We look for an effective electron mass of 0.136 mₑ, within 0.010 mₑ, among 12 crystals that contain gallium, calculating one candidate at a time with GLLB-SC in GPAW 26.7.0. The structures themselves were relaxed with PBE, not with the method used for the values. The table below lists the minimum direct gap of every candidate, taken from earlier calculations.

\begin{tabular}{lr}
\hline
candidate & minimum direct gap (eV) \\
\hline
Ga2B3As2N3 (Cm) & 1.227 \\
ScAlGa2O6 (Cm) & 5.086 \\
YAl4GaN6 (Cm) & 4.821 \\
GaInN2 (Pmn2\_1) & 1.018 \\
AlGa2N3 (P3m1) & 3.586 \\
Al2GaSb3 (P3m1) & 0.801 \\
Ga3AlN4 (Pm) & 3.621 \\
Ga2CdTe4 (I-4) & 1.756 \\
Ga3InN4 (Amm2) & 1.479 \\
ScAlGa2O6 (R3) & 6.459 \\
GaInN2 (P3m1) & 0.854 \\
YScGa4N6 (Cm) & 4.255 \\
\hline
\end{tabular}

We can use a trend from earlier results: in crystals that contain gallium, a larger minimum direct gap usually comes with a larger effective electron mass. Starting with Al2GaSb3, we get an effective electron mass of 0.056 mₑ. Too low. We pick a crystal with a larger minimum direct gap, Ga2CdTe4 (1.756 eV), and get 0.131 mₑ. That is close enough to the target of 0.136 mₑ, so this crystal is the answer.